Finding the right volume per atom among crystals of space group Immm

Which of these 12 crystals of space group Immm has a volume per atom of 10.117 Å³, give or take 0.500 Å³? We work through them one by one with PET-OMat-S runs in UPET. The mean atomic mass of each candidate is already known:

| candidate | mean atomic mass (u) |
|---|---|
| Al2InN3 | 35.1 |
| Nb3CN2 | 53.1 |
| CoNi2Sn6 | 98.7 |
| Zr3HfO8 | 48.3 |
| Co2Cu3 | 61.7 |
| Hf2TaC3 | 95.7 |
| Pb5Se4S | 138.4 |
| Y4InN5 | 54.0 |
| Zr3Hf2N5 | 70.1 |
| CoW2B2 | 89.6 |
| CoNi2Ge6 | 68.0 |
| ZnCd2TeSe2 | 96.0 |

Earlier work on crystals of space group Immm suggests a rule of thumb: where the mean atomic mass is higher, the volume per atom is mostly larger too. We follow it here.

First candidate: Co2Cu3, with a volume per atom of 11.474 Å³.

Too high, so we chose Nb3CN2, with a lower mean atomic mass of 53.1 u. It gives 11.265 Å³.

Since the value exceeds the target, the next candidate is Zr3HfO8, whose mean atomic mass is lower at 48.3 u. Its result is 12.986 Å³.

The result for Zr3HfO8 goes against the guide, so there is more at play than mean atomic mass. We keep going. Since the value exceeds the target, the next candidate is Al2InN3, whose mean atomic mass is lower at 35.1 u. Its result is 10.046 Å³.

This is the crystal we were looking for, found after four runs.